# Biaxial strain in the (0001) plane and the density of Na2LiSbO4 (P-6m2): locating a target value

Find the biaxial strain in the (0001) plane for which the density of Na2LiSbO4 (P-6m2) equals 3.80 g/cm³, within 0.01 g/cm³. The calculations use PBEsol and run in VASP. The runs can be done at -1, -0.5, 0, +0.5 and +1 %. No other settings are possible.

The first run is at 0 %. It gives 3.82 g/cm³. The value so far is too high. We know that stretching a crystal usually lowers its density. So the next setting is +0.5 %, on the side this points to. It gives 3.80 g/cm³. This is within the tolerance, so the search ends.